The aim was to find, among 13 films that contain mercury, one whose electron affinity is 4.443 eV to within 0.060 eV. I used HSE06@PBE in GPAW and calculated one candidate at a time. All calculations start from structures that I relaxed earlier with PBE.

Values of the band gap from earlier calculations are available for all candidates. They are listed here.

```
candidate             crystal structure                     film  band gap (eV)
Zn3HgS4(010)                         Cm                    5.9 Å           3.09
BeCdHgTe3(11-20)                   P3m1                    4.5 Å           2.60
Zn2Cd2Hg2Te3Se3(010)                  –   9 Å, Se at the surface           1.42
HgTe(110)                             –  14 Å, Te at the surface           0.73
CdHgSeS(11-20)                        –   8 Å, Se at the surface           1.76
Cd3Hg3Te2Se4(11-20)                   –   7 Å, Se at the surface           1.32
Cd2HgSeS2(11-20)                   P3m1                    8.5 Å           1.96
Cs2HgO2(110)                     I4/mmm                   12.8 Å           3.54
Zn3CdHg2Se6(010)                     Cm                    6.3 Å           2.06
ZnHgS2(11-20)                       R3m                    8.1 Å           2.26
CdHgS2(11-20)                      P3m1                    4.2 Å           2.73
Hg3TeSe2(110)                         –   7 Å, Se at the surface           0.98
Hg3Te2Se(110)                         –  14 Å, Se at the surface           0.50
```

I relied on a trend seen in earlier results for films that contain mercury: where the band gap is larger, the electron affinity mostly falls.

For the first candidate, HgTe(110), the electron affinity is 4.559 eV.

Too high, so I looked for a larger band gap and took Hg3TeSe2(110) (0.98 eV). The result is 4.815 eV.

Against the rule of thumb, Hg3TeSe2(110) took the result further from the target. The band gap alone does not decide the outcome, and the search goes on. Since the result is too high, the next candidate has a larger band gap. I chose Cd3Hg3Te2Se4(11-20) (1.32 eV), which gives 4.579 eV.

A straight line through the last two results puts the target at a band gap of about 1.52 eV. Of the remaining candidates, Zn2Cd2Hg2Te3Se3(010) comes closest (1.42 eV), and it gives 4.391 eV.

The candidate Zn2Cd2Hg2Te3Se3(010) gives 4.391 eV and meets the target of 4.443 eV, after four runs.